The question is which of 15 crystals of space group Pm has a formation energy of -0.604 eV/atom, within 0.100 eV/atom. I calculated the formation energy with r2SCAN in VASP 6.6.1, one candidate at a time. For each candidate, the mean nearest-neighbour distance is already available from earlier calculations:

```
candidate      mean nearest-neighbour distance (Å)
ZrTi2Pb3O9                                    2.03
InCuAg4Sn2                                    2.78
Nb3Ni3Si2GeSn                                 2.39
MgZn3Te2Se2                                   2.52
TiTa2Nb3C6                                    2.21
ScGeSnSb3Te8                                  2.92
Ge12SnPb3                                     2.52
Zr2NiPtSi4                                    2.50
AlIn5Sb4AsN                                   2.51
Rb4ZnHgCl8                                    2.64
Hf2NbNiSi4                                    2.45
Al2GaIn5Sb5P3                                 2.57
ZrTi2PtSi4                                    2.50
BaCaZrHfO6                                    2.15
Al3P2N                                        2.09
```

Earlier results for crystals of space group Pm show that a larger mean nearest-neighbour distance mostly goes with a higher formation energy, so that's a useful guide for picking the next candidate.

The first candidate is Zr2NiPtSi4, and its formation energy comes out at -0.489 eV/atom.

That's above the target. Next is Hf2NbNiSi4, whose mean nearest-neighbour distance is smaller at 2.45 Å, and it gives -0.529 eV/atom.

This crystal fits -0.604 eV/atom, which means the search is over after two runs.